# Tuning the minimum optical phonon frequency of VAl3 (I4/mmm) by biaxial strain in the (001) plane

The question is which biaxial strain in the (001) plane gives VAl3 (I4/mmm) a minimum optical phonon frequency of 207.96 cm⁻¹, within 0.70 cm⁻¹. Runs at several settings with PBEsol in VASP answer it. For reference, the available settings are 0, +1.2, +2.4 and +3.6 %, and no others.

A first run is made at +2.4 %. The result is 212.46 cm⁻¹.

Since the result is too high and the direction is not yet known, the next run is at +3.6 %. It yields 207.61 cm⁻¹. The result meets the target within the tolerance, which ends the search after two runs.